We ask at which biaxial strain in the (0001) plane the density of Ba2TeS (R-3m) reaches 4.857 g/cm³, within 0.007 g/cm³, and answer with PBEsol calculations in Quantum ESPRESSO. Runs are available at -1.5, -0.75, 0, +0.75 and +1.5 % and at no other setting.

The first run, at 0 %, gives 4.930 g/cm³. It is known that stretching a crystal usually lowers its density. As the present result is too high, the search continues with +0.75 % and finds 4.893 g/cm³. Drawing a straight line through the last two results places the target near +1.48 %. We take +1.5 %, the nearest setting we can use, and obtain 4.859 g/cm³. The value is close enough to the target, so the search concludes after three runs.

The table below lists every run described above, in the order we carry them out.

| strain (%) | density (g/cm³) |
|---|---|
| 0 | 4.930 |
| 0.75 | 4.893 |
| 1.5 | 4.859 |